**Density of states near the Fermi level of TiCo6W (P4/mmm) as a function of biaxial strain in the (001) plane**

At which biaxial strain in the (001) plane does the density of states near the Fermi level of TiCo6W (P4/mmm) come to 0.98 states/eV per atom, within 0.01 states/eV per atom? Calculations with PBE in GPAW 26.7.0 are used to answer this. Only the following settings can be computed: 0, +0.75, +1.5 and +2.25 %.

The first run, at +0.75 %, gives 0.95 states/eV per atom. The value is too low. A single run gives no direction, so a second run follows at +2.25 %, giving 1.02 states/eV per atom. The linear estimate from the last two runs is about +1.39 %. The closest setting that can be run is +1.5 %, and it gives 0.98 states/eV per atom. This is within the tolerance, and the search ends here.